Which of the crystals of space group Pmm2 that contain bismuth has the wanted volume per atom

We're looking among 13 crystals of space group Pmm2 that contain bismuth for one with a volume per atom of 25.9 Å³, give or take 0.7 Å³. Each candidate is calculated with PBE in VASP 6.6.1, one after the other.

For each candidate the mean atomic mass is already available, as listed below.

```
candidate     mean atomic mass (u)
Sc6AlBiN8                       39
AlGaBiSb                       107
AlBiO3                          57
AlCu6Bi                         77
ScGeBiTe2Se2                   106
KYPt2Bi2                       156
AlGaBiP                         84
ScBiO3                          60
CuAg5Bi2                       128
AlGaBiN                         80
AlGaBiAs                        95
Pt4PbBi2Sb                     191
Sr2TaBiO6                       66
```

For crystals of space group Pmm2 that contain bismuth, the mean atomic mass and the volume per atom have mostly risen together in earlier results: a higher mean atomic mass, a larger volume per atom. That tells us where to look next.

First we calculate ScGeBiTe2Se2. The result is 30.2 Å³. The value is above the target, so we move to AlGaBiN, with its lower mean atomic mass of 80 u. It gives 20.1 Å³. Fitting a straight line through the last two results gives a mean atomic mass near 95 u. We pick AlGaBiAs, at 95 u, the nearest one left, and get 28.2 Å³. A straight line through the last two results puts the target at a mean atomic mass of about 91 u. Of the crystals left, AlGaBiP comes nearest with 84 u, and it gives 26.5 Å³. This is close enough to the target of 25.9 Å³, so the search can stop with this crystal.